A search over iodine-doped crystals that contain sulfur for a given change in volume per atom

We want to find, among 14 iodine-doped crystals that contain sulfur, one with a change in volume per atom of 2.83 %, give or take 0.07 %. I calculate the change in volume per atom with PBE in VASP 6.6.1 for one candidate after the other. We already have the distance to the site's neighbours of each candidate from earlier calculations. I have listed them here:

```json
[
  {"candidate": "Cd3HgSe2S2", "crystal structure": "Pmm2", "defect": "I-doped, cell of 32 atoms", "mean distance to neighbours (Å)": 3.07},
  {"candidate": "Cd3Hg2Se2S3", "crystal structure": "R3m", "defect": "I-doped, cell of 40 atoms", "mean distance to neighbours (Å)": 3.01},
  {"candidate": "AlCuS2", "crystal structure": "I-42d", "defect": "I-doped, cell of 32 atoms", "mean distance to neighbours (Å)": 3.00},
  {"candidate": "MgZnSeS", "crystal structure": "Pmm2", "defect": "I-doped, cell of 32 atoms", "mean distance to neighbours (Å)": 2.90},
  {"candidate": "Cd2SeS", "crystal structure": "R-3m", "defect": "I-doped, cell of 28 atoms", "mean distance to neighbours (Å)": 3.08},
  {"candidate": "Sn4TeSe2S5", "crystal structure": "Cm", "defect": "I-doped, cell of 24 atoms", "mean distance to neighbours (Å)": 3.12},
  {"candidate": "Pb2SeS", "crystal structure": "R-3m", "defect": "I-doped, cell of 28 atoms", "mean distance to neighbours (Å)": 3.35},
  {"candidate": "HfSnS4", "crystal structure": "Imma", "defect": "I-doped, cell of 24 atoms", "mean distance to neighbours (Å)": 3.05},
  {"candidate": "Sr4Se3S", "crystal structure": "R-3m", "defect": "I-doped, cell of 32 atoms", "mean distance to neighbours (Å)": 3.29},
  {"candidate": "Sn2SeS3", "crystal structure": "Imm2", "defect": "I-doped, cell of 24 atoms", "mean distance to neighbours (Å)": 3.08},
  {"candidate": "Cd4Hg2Se5S", "crystal structure": "P3m1", "defect": "I-doped, cell of 36 atoms", "mean distance to neighbours (Å)": 3.09},
  {"candidate": "S", "crystal structure": "P3_221", "defect": "I-doped, cell of 27 atoms", "mean distance to neighbours (Å)": 2.74},
  {"candidate": "CdHgTeS", "crystal structure": "Pmm2", "defect": "I-doped, cell of 32 atoms", "mean distance to neighbours (Å)": 3.16},
  {"candidate": "Zn4TeS3", "crystal structure": "P-43m", "defect": "I-doped, cell of 32 atoms", "mean distance to neighbours (Å)": 2.81}
]
```

For iodine-doped crystals that contain sulfur, earlier results suggest that the distance to the site's neighbours and the change in volume per atom mostly move in opposite directions: a larger distance to the site's neighbours tends to mean a smaller change in volume per atom. I chose the candidates with this in mind. The first calculation, for I-doped Sr4Se3S, gave 1.52 %. Too low, so the search moved to a smaller distance to the site's neighbours. The next candidate, I-doped Cd3Hg2Se2S3 with 3.01 Å, gave 2.79 %. That matches the target of 2.83 % within the tolerance, so this is the crystal I was looking for. It took two runs to find it.